Target: a Young's modulus of 277.55 GPa within 8.00 GPa. Candidates: 12 crystals that contain aluminium. Calculations: SevenNet-l3i5, SevenNet 0.13.0, one at a time.

The table lists the volume per atom of each candidate as obtained in earlier calculations.

```
candidate    structure  volume per atom (Å³)
Al5Cu2Ag2Rh         Cm                  15.9
AlInCdO4           R3m                  12.7
AlInCu2O4         C2/m                  12.2
HfAl4C4          P-3m1                  11.8
Al2SnPbO6        P-3m1                  12.5
TaNbAl2O8          I-4                   9.9
AlGaO3             R3c                   9.4
LaAlGe          I4_1md                  23.7
MgAl4SnO8        F-43m                  10.9
Al2In4As3P3       P3m1                  26.0
Al3In2As3P2        R3m                  24.7
Al2InP3           P3m1                  22.5
```

The choice is guided by earlier results for crystals that contain aluminium, in which those with a larger volume per atom mostly have a lower Young's modulus. First, TaNbAl2O8. Result: 138.45 GPa. The result falls short of the target. Next: AlGaO3, whose volume per atom is smaller (9.4 Å³). Result: 277.38 GPa. This meets the target of 277.55 GPa, so the search ends with this crystal.